At which strain along [010] under uniaxial stress does Mg2SiGeN4 (Pc) have a transverse strain of -0.38 %, within 0.04 %? This is determined with PBE calculations in VASP 6.6.1. Permitted settings for the runs are -1.5, -0.75, +0.75 and +1.5 %. Intermediate values are not available.

Starting at -0.75 % gives 0.20 %.

A crystal that is stretched in one direction usually shrinks across it. As the value is too high, +1.5 % is the next setting to try. It gives -0.38 %.

That meets the target within the tolerance. The search stops here after two runs.